Which of 9 crystals of space group Pmmn has a maximum zone-centre phonon frequency without LO shift of 682.99 cm⁻¹, to within 10.00 cm⁻¹? I answer it with PET-OMAD-S in UPET, one candidate after another.

Earlier calculations give the mean nearest-neighbour distance for each candidate, listed below.

```
candidate  mean nearest-neighbour distance (Å)
ZrTiSi2                                   2.61
ScTaZnAs                                  2.59
ZrHfSi2                                   2.71
HfTiC2                                    2.19
ZrTiGe2                                   2.65
HfTa3Si4                                  2.59
ZrTiC2                                    2.20
HfTaSi2                                   2.62
ZrHfN2                                    2.25
```

For crystals of space group Pmmn, earlier results show the maximum zone-centre phonon frequency without LO shift mostly falling as the mean nearest-neighbour distance rises. I use this to pick the next candidate.

I start with ZrHfSi2, which gives 357.95 cm⁻¹. That is too low, so I take a crystal with a smaller mean nearest-neighbour distance next: ZrHfN2, whose mean nearest-neighbour distance is 2.25 Å. It gives 638.61 cm⁻¹. Since the result lies below the target, I pick HfTiC2, whose mean nearest-neighbour distance is smaller at 2.19 Å. It gives 684.40 cm⁻¹. This lies within the tolerance, so the search ends with this crystal after three runs.